Which biaxial strain in the (0001) plane gives ZrSiC2 (P3m1) an in-plane stress of -2.8 GPa, within 0.6 GPa? Runs with PBE in VASP 6.6.1 are used to find it. Runs are available only at -2, -1, +1 and +2 %.

The first setting is +2 %. It gives 5.6 GPa. The last result was too high. The next setting was chosen on the side indicated by a known effect. That effect is that more stretching needs more tensile stress. With +1 %, the value is 2.9 GPa. From a straight line through the last two runs, the target lies at about -1.1 %. At -1 %, the nearest setting, the result is -3.2 GPa. No further runs are needed. The tolerance is met.